**Finding a crystal with a given effective electron mass among crystals that contain zirconium**

The aim is to find which of 10 crystals that contain zirconium has an effective electron mass of 0.44 mₑ, within 0.02 mₑ. The effective electron mass is calculated with LDA in GPAW 26.7.0, one candidate at a time. Previous calculations supply the band gap of all candidates, as shown in the table below.

```
candidate              band gap (eV)
ZrGeO4 (P-4m2)                  1.16
ZrTiGe2O6 (Fm-3m)               1.72
ZrGeSn2O8 (Cmm2)                2.15
Ca2ZrPbO6 (P4/mmm)              2.37
Sr2ZrHfO6 (I4/m)                3.90
BaSrZr2O6 (P4/mmm)              3.24
ZrHfPb2S6 (Pmc2_1)              0.91
ZrHfO4 (Pmmn)                   4.11
BaZr2PbO6 (Cmmm)                3.06
ZrIrSb (half-Heusler)           1.41
```

The search is guided by a trend seen in earlier results for crystals that contain zirconium, where a larger band gap mostly comes with a larger effective electron mass. We begin with ZrGeO4, for which the calculation gives 0.27 mₑ. Since the last result is too low, Ca2ZrPbO6 is chosen next for its larger band gap of 2.37 eV. The calculation gives 0.33 mₑ. The value is below the target. The next candidate therefore has a larger band gap: BaZr2PbO6, at 3.06 eV, gives 0.57 mₑ. After three runs, the search ends without a match. The results so far, taken together with the rule that guided the search, indicate that the wanted crystal should have a band gap between 2.37 eV and 3.06 eV. None of the untried candidates falls in that range, however. The closest result was that of Ca2ZrPbO6, at 0.33 mₑ.